The search covers 8 crystals that contain arsenic. The goal is a maximum zone-centre phonon frequency without LO shift of 359.67 cm⁻¹ within 2.00 cm⁻¹, calculated for each candidate in turn with GFN1-xTB in tblite.

For each candidate we already know the mean nearest-neighbour distance from previous calculations, as the table shows.

| candidate | structure | mean nearest-neighbour distance (Å) |
|---|---|---|
| In6SbAs3P2 | Cm | 2.61 |
| Al4SbAsP2 | P-42m | 2.41 |
| Al4GaAs5 | R3m | 2.42 |
| AlB4AsN4 | Cm | 1.53 |
| Ga3SbAs3P | Pm | 2.47 |
| Ga4SbAs2P3 | R3m | 2.46 |
| In7AsP6 | Imm2 | 2.59 |
| Ga3InAs4 | Amm2 | 2.49 |

We pick candidates with a simple rule that holds for crystals that contain arsenic: a larger mean nearest-neighbour distance usually comes with a lower maximum zone-centre phonon frequency without LO shift.

Al4SbAsP2 comes first, with a maximum zone-centre phonon frequency without LO shift of 391.98 cm⁻¹.

The value is too high. Next is Ga4SbAs2P3, whose mean nearest-neighbour distance of 2.46 Å is larger, and the result is 330.89 cm⁻¹.

That is too low, so the next candidate has a smaller mean nearest-neighbour distance: Al4GaAs5, with 2.42 Å. It gives 366.39 cm⁻¹.

After three runs, the search stops. The results and the search rule put the mean nearest-neighbour distance of the wanted crystal between 2.42 Å and 2.46 Å. No untried candidate falls in this window, so the search returns no crystal. Of all results, Al4GaAs5 comes closest, with 366.39 cm⁻¹.